We determine the pressure at which Rh3Pb2Se2 (R-3m) has a lattice parameter c of 14.0220 Å. The tolerance is 0.0200 Å. Calculations use PBEsol as implemented in Quantum ESPRESSO. Calculations are available only at 0, 2, 4 and 8 GPa.

Our first run uses 0 GPa and returns 14.3972 Å. The result to date is too high. The next step follows from the fact that pressure usually shortens the lattice parameters. Setting 2 GPa gives 14.2815 Å. A linear estimate places the target near 6.5 GPa. The closest available setting is 8 GPa. The run gives 14.0265 Å. This agrees with the target within the tolerance, and the search ends.